The task is to find which of 10 crystals that contain vanadium has a mean nearest-neighbour distance of 1.9327 Å, within 0.0200 Å. The mean nearest-neighbour distance is calculated for one candidate at a time with SevenNet-0 in SevenNet 0.13.0. The following table lists the mean atomic mass, already known, for each candidate.

| candidate | structure | mean atomic mass (u) |
|---|---|---|
| V3Cr | Fm-3m | 51.21 |
| VGeO4 | P-42_1m | 31.26 |
| TiVCo2 | Pmm2 | 54.17 |
| TiNbV2O8 | Cmm2 | 30.89 |
| V3Mo | Fm-3m | 62.19 |
| VCrB2 | C2/m | 31.14 |
| Nb5VNi2 | P-4m2 | 79.11 |
| La2VCuS6 | Fm-3m | 58.47 |
| VCo2Ge | Heusler | 60.36 |
| Nb3VC4 | Pm-3m | 47.21 |

Earlier results for crystals that contain vanadium show that those with a higher mean atomic mass mostly have a larger mean nearest-neighbour distance. This guides the choice of candidates.

1. The first calculation, for Nb5VNi2, gives 2.5485 Å.
2. This is above the target, so a crystal with a lower mean atomic mass is taken next: Nb3VC4, with a mean atomic mass of 47.21 u. It gives 2.2214 Å.
3. Since the value exceeds the target, the search moves to a lower mean atomic mass and takes VCrB2 (31.14 u). Its result is 1.9769 Å.
4. The result is too high. The next candidate therefore has a lower mean atomic mass: TiNbV2O8, at 30.89 u, which gives 1.9455 Å.

This lies within the tolerance, which identifies this crystal as the one sought.